The aim is to find the biaxial strain in the (0001) plane at which the in-plane stress of Ge (P6_3/mmc) reaches 1.18 GPa, within 0.30 GPa, using PW91 calculations in VASP. Runs are possible only at the following settings: -2, -1, +1 and +2 %.

A first run at -1 % comes out at -1.50 GPa. Our value at this stage is too low, and more stretching needs more tensile stress. The next setting is therefore +1 %, with a result of 1.31 GPa. This lies within the tolerance, so the search ends here. An interpolation between the runs gives about +0.91 % for exactly 1.18 GPa.